Choice of share of Sr replaced by Ca to reach a specified mean nearest-neighbour distance for SrTe (rock salt)

The question addressed here is which share of Sr replaced by Ca gives SrTe (rock salt) a mean nearest-neighbour distance of 3.2927 Å, to within 0.0070 Å. Runs are carried out with PBEsol in VASP. The available runs are restricted to 0, 25, 50, 75 and 100 %.

A first calculation at 50 % returns 3.2341 Å. This is below the target, and a single run does not show which way to move, so a second run is made at 100 %. It gives 3.1499 Å.

A straight line through the last two runs reaches the target at about 15 %. The nearest available setting is 25 %, which gives 3.2721 Å. Continuing in the same direction, since the last step did not go far enough, a run at 0 % gives 3.3072 Å. The target of 3.2927 Å falls between the results for 0 % and 25 %, two neighbouring settings, and outside the tolerance of both. The search therefore closes with no setting found. The nearest result is 3.3072 Å, from 0 %, and a straight-line estimate places the target at about 10 %.